**Finding the biaxial strain in the (10-10) plane that gives ZnS (P6_3mc) a target volume per atom**

The search looks for the biaxial strain in the (10-10) plane that brings the volume per atom of ZnS (P6_3mc) to 19.228 Å³ within 0.040 Å³, using PET-MAD-S 1.6 calculations in UPET. Calculations can be run at -1.6, -0.8, 0, +0.8 and +1.6 % and at no other settings.

Starting at 0 %, the result is 19.587 Å³. With the value too high, the search moves toward -1.6 % because stretching a crystal usually gives it more volume. That run gives 19.223 Å³. This is within the tolerance, so the search ends.